Our target is a shear modulus of 97.1 GPa, with a tolerance of 6.0 GPa, somewhere among 9 crystals of space group P4/mmm that contain nitrogen. We calculate the candidates one by one with PET-OMAD-S in UPET 0.3.1.

The following table gives the mean nearest-neighbour distance for each candidate, as obtained in earlier calculations.

\begin{tabular}{lr}
\hline
candidate & mean nearest-neighbour distance (Å) \\
\hline
Li2PbSbN & 2.3911 \\
CaMg2AsN & 2.3396 \\
Li2PbPN & 2.2502 \\
ZrSiCN & 2.1673 \\
ScZrN2 & 2.2461 \\
Li2PbAsN & 2.2928 \\
TaMoN2 & 2.1681 \\
ScTiN2 & 2.1573 \\
YInN2 & 2.3846 \\
\hline
\end{tabular}

The search is guided by a trend seen in earlier results for crystals of space group P4/mmm that contain nitrogen. Those with a larger mean nearest-neighbour distance mostly have a lower shear modulus.

For the first candidate, Li2PbPN, the calculation gives 31.1 GPa. The target lies above this result, so the search continues with ScTiN2, which has a smaller mean nearest-neighbour distance of 2.1573 Å. It yields 175.9 GPa. The result is above the target. We move to a crystal with a larger mean nearest-neighbour distance, TaMoN2 at 2.1681 Å, and obtain 93.8 GPa. Since this matches 97.1 GPa within the tolerance, the search ends with this crystal.